For TiSiC2 (P6_3mc), the task is to find the strain along [1-100] under uniaxial stress at which the band gap equals 0.86 eV to within 0.01 eV. The runs below are PBE calculations done in Quantum ESPRESSO. The runs can only be made at the following settings: -4.5, -3, -1.5 and 0 %.

As a starting point, we take -4.5 %. The result is 0.78 eV. The first run used a setting at one end of the range, and its value came out too low. Only settings on one side remain, so the next run uses -1.5 %. It gives 0.95 eV.

The last two runs define a straight line, which crosses the target at about -3.1 %. At -3 %, the nearest available setting, the result is 0.86 eV. This is within the tolerance, so the search ends after three runs.